We look for the biaxial strain in the (001) plane that gives YTaO4 (P2/c) a density of 7.33 g/cm³, within 0.01 g/cm³, using MACE-MPA-0 calculations in MACE. The available runs cover -2.25, -1.5, -0.75 and 0 % and nothing in between.

At −1.5 %, the first calculation yields 7.40 g/cm³. The value so far is too high. Since stretching a crystal usually lowers its density, the next setting to try is −0.75 %, which gives 7.33 g/cm³. At −0.75 %, with 7.33 g/cm³, the target of 7.33 g/cm³ is met. The search took two runs.